Using PBEsol in VASP, we search for the pressure at which the minimum optical phonon frequency of NiAs (NiAs type) equals 135.3 cm⁻¹ to within 1.0 cm⁻¹. The calculations, however, can be carried out only at 0, 2, 4 and 8 GPa, so any answer has to come from among these settings.

The search opens with a run at 0 GPa, which gives 116.0 cm⁻¹. The first run was made at one end of the range of settings, and its value came out too low. Only settings on one side of it are left to try, so we turn next to 4 GPa, which gives 124.3 cm⁻¹. The straight line through the two most recent runs crosses the target at about 9.3 GPa. Taking the closest available setting, 8 GPa, we find 135.5 cm⁻¹. The result therefore lies close enough to the target of 135.3 cm⁻¹, and we stop after three runs.

For reference, the runs discussed above are gathered in the following table in the order in which they were made.

```
pressure (GPa)  min. optical phonon at Γ (cm⁻¹)
0                                         116.0
4                                         124.3
8                                         135.5
```